Using PBEsol in VASP, we calculate the lattice thermal conductivity at 300 K of 10 crystals of space group I-4m2 that contain antimony one by one until one comes within 1.0 W/(m K) of 8.9 W/(m K). For each candidate, the transverse speed of sound is already known from earlier calculations:

<table>
<tr><th>candidate</th><th>transverse speed of sound (km/s)</th></tr>
<tr><td>AlB2Sb3</td><td>3.1</td></tr>
<tr><td>In3SbP2</td><td>2.2</td></tr>
<tr><td>AlGa2Sb2P</td><td>2.7</td></tr>
<tr><td>Al2InSb2As</td><td>2.4</td></tr>
<tr><td>AlGa2In2Sb5</td><td>2.2</td></tr>
<tr><td>Ga5In3Sb8</td><td>2.1</td></tr>
<tr><td>GaIn2Sb3</td><td>2.0</td></tr>
<tr><td>GaB2SbAs2</td><td>3.6</td></tr>
<tr><td>Al2InSbP2</td><td>3.0</td></tr>
<tr><td>Al2GaSb3</td><td>2.5</td></tr>
</table>

The choice is guided by a trend seen in earlier results for crystals of space group I-4m2 that contain antimony: the ones with a higher transverse speed of sound mostly have a higher lattice thermal conductivity at 300 K.

First up is Al2InSb2As, with a lattice thermal conductivity at 300 K of 10.4 W/(m K).

Too high, so the next candidate should have a lower transverse speed of sound. We take In3SbP2 (2.2 km/s) and get 12.2 W/(m K).

The result for In3SbP2 went the wrong way, so the transverse speed of sound alone does not decide it. We continue with the search. To bring the value down, we choose a crystal with a lower transverse speed of sound, namely Ga5In3Sb8 (2.1 km/s). The result is 10.9 W/(m K).

To bring the value down, we choose a crystal with a lower transverse speed of sound, namely GaIn2Sb3 (2.0 km/s). The result is 9.4 W/(m K).

The result falls inside the tolerance, so this crystal is the one we were after.